I looked for the biaxial strain in the (001) plane at which AlGaS3 (Cc) has an effective hole mass of 1.445 mₑ, within 0.005 mₑ. The runs used PBE in SIESTA 5.4.2. All crystal structures come from an earlier relaxation with r2SCAN. The calculations can only be done at -1.5, -0.75, 0, +0.75 and +1.5 %, so those are the values to pick from.

The starting point was -0.75 %, which gave 1.399 mₑ. That is too low. One run doesn't tell which way to go, so I ran a second one at 0 %. It gave 1.444 mₑ. So 0 % does it, with 1.444 mₑ. In total I needed two runs.